This entry identifies which of 8 crystals of space group P-4m2 that contain tellurium has an effective electron mass of 0.06 mₑ, within 0.01 mₑ. It calculates the effective electron mass for one candidate at a time with PBE in Quantum ESPRESSO 7.5. The following table gives the band gap of each candidate from earlier calculations.

```
candidate   band gap (eV)
KNa3Te2               2.0
MgZnTe2               1.5
Zn3CdTe2S2            0.8
Mg4Te3S               2.1
LiInTe2               0.8
K3NaTe2               2.1
ZnCdTe2               0.7
Zn2TeSe               0.8
```

The search relies on a trend from earlier results for crystals of space group P-4m2 that contain tellurium: where the band gap is larger, the effective electron mass is mostly larger as well.

LiInTe2 comes first and gives 0.13 mₑ.

The value is too high, so ZnCdTe2, with a smaller band gap of 0.7 eV, comes next and gives 0.06 mₑ.

This crystal meets the target of 0.06 mₑ, so no further candidate follows.